The question here is which strain along [001] under uniaxial stress brings the volume per atom of In2AsP (P-4m2) to 26.95 Å³, with a tolerance of 0.02 Å³. The runs were done with PET-OMAD-S in UPET 0.3.1. Only the settings -2, -1, 0, +1 and +2 % are available for runs.

The search begins with a run at 0 %, which gives 26.78 Å³. The value so far is too low. Since stretching a crystal usually gives it more volume, the next run uses +1 %, which gives 26.86 Å³. A straight line through the two latest results hits the target at about +2.1 %. The closest setting is +2 %, with a result of 26.94 Å³. This is within the tolerance, so the search ends here.